### Finding the biaxial strain in the (0001) plane that gives NiAs (NiAs type) a chosen Fermi velocity

We want the biaxial strain in the (0001) plane at which NiAs (NiAs type) has a Fermi velocity of 5.153 ×10⁵ m/s, give or take 0.020 ×10⁵ m/s, and find it with PBEsol in VASP 6.6.1. We can run calculations at 0, +0.75, +1.5 and +2.25 % and at no other settings.

A first calculation at 0 % yields 5.467 ×10⁵ m/s.

With the first run at the end of the available range and its result too high, the search can only move one way. Next is +1.5 %, which gives 5.221 ×10⁵ m/s.

Drawing a straight line through the last two results puts the target at roughly +1.91 %. We therefore run at +2.25 %, the closest setting available, and get 5.158 ×10⁵ m/s.

That is close enough to the target of 5.153 ×10⁵ m/s, and the search stops after three runs.